At which biaxial strain in the (001) plane does the maximum zone-centre phonon frequency without LO shift of SnO2 (I4_1/amd) reach 691.12 cm⁻¹, within 4.00 cm⁻¹? This section answers the question with PBEsol calculations in VASP. Calculations are available only at -1.2, 0, +1.2 and +2.4 %.

Beginning at 0 %, the calculation returns 722.53 cm⁻¹.
A value above the target after one run leaves the direction open, so the next run is placed at +1.2 %. The result is 692.63 cm⁻¹.
The result is close enough to 691.12 cm⁻¹ to lie within the tolerance, so the search stops here.